The question was which of these 10 crystals that contain nitrogen has a longitudinal speed of sound of 5.6 km/s, give or take 0.1 km/s. I ran the candidates one by one with PET-OMat-S in UPET. These are the known mean atomic masses of the candidates:

| candidate | structure | mean atomic mass (u) |
|---|---|---|
| Nb2CrN3 | I4/mmm | 47 |
| Zr4CN3 | I4/mmm | 52 |
| Al3GaP2N2 | Pm | 30 |
| Ti2NbCN2 | P3m1 | 38 |
| ZrTi2V2N5 | Cm | 36 |
| Ti4NbN5 | Immm | 35 |
| GaIn3N4 | Amm2 | 59 |
| SrCoNO2 | P4/mmm | 39 |
| In4SbPN2 | Cm | 80 |
| YInN2 | P3m1 | 58 |

Earlier results for crystals that contain nitrogen show that those with a higher mean atomic mass mostly have a lower longitudinal speed of sound. I used that to pick the next candidate.

I started with Al3GaP2N2, which gave 7.9 km/s. Too high. Next was Zr4CN3, with a higher mean atomic mass of 52 u. The result was 7.8 km/s. That is too high, so I picked a crystal with a higher mean atomic mass: GaIn3N4, at 59 u. It gave 5.7 km/s. This one fits, so I stopped here.